Searching crystals that contain manganese for a crystal with a given Fermi velocity

The search covers 11 crystals that contain manganese and stops at one whose Fermi velocity is 3.567 ×10⁵ m/s, within 0.100 ×10⁵ m/s. Calculations use r2SCAN in the unnamed code, one candidate per run.

Earlier calculations give the volume per atom of each candidate, listed below.

| candidate | volume per atom (Å³) |
|---|---|
| MnRu2Ge (Heusler) | 13.28 |
| MnZn (CsCl type) | 14.10 |
| MnPdSb (half-Heusler) | 19.92 |
| MnFe3 (P-6m2) | 9.99 |
| MnB2 (P6/mmm) | 7.87 |
| Mn2FeNi (P4/mmm) | 10.23 |
| MnCo (CsCl type) | 11.47 |
| MnAlNiRh (Pmmm) | 12.93 |
| MnRhSb (half-Heusler) | 18.93 |
| MnCoRhGe (F-43m) | 12.80 |
| MnCoIrSi (F-43m) | 12.36 |

Among crystals that contain manganese, a larger volume per atom mostly goes with a higher Fermi velocity, according to earlier results. This guides the choice of candidates.

1. The first run, for MnFe3, yields a Fermi velocity of 3.266 ×10⁵ m/s.
2. Since the value is below the target, a crystal with a larger volume per atom is chosen next. This is Mn2FeNi, at 10.23 Å³, and it gives 2.828 ×10⁵ m/s.
3. Against expectation, Mn2FeNi moves the result away from the target. Since volume per atom does not account for everything, the search proceeds. With the value too low, MnCo follows, with a larger volume per atom of 11.47 Å³. It yields 3.605 ×10⁵ m/s.

That is within the tolerance, which ends the search with this crystal.